We want the shear strain between [11-20] and [0001] at which the mean nearest-neighbour distance of WN (WC type) comes to 2.151 Å, give or take 0.002 Å, and we are finding it with PBEsol in VASP. Runs are only possible at 0, +1.8, +3.6 and +5.4 %.

Starting from +1.8 %, we get 2.168 Å. Since the value is too high and one run can't show the direction, we checked 0 % as well, which gives 2.185 Å. A straight line through the last two runs reaches the target at about +3.6 %. The nearest setting we can use is +3.6 %, which gives 2.152 Å. This is close enough to the target of 2.151 Å, and we stop after three runs.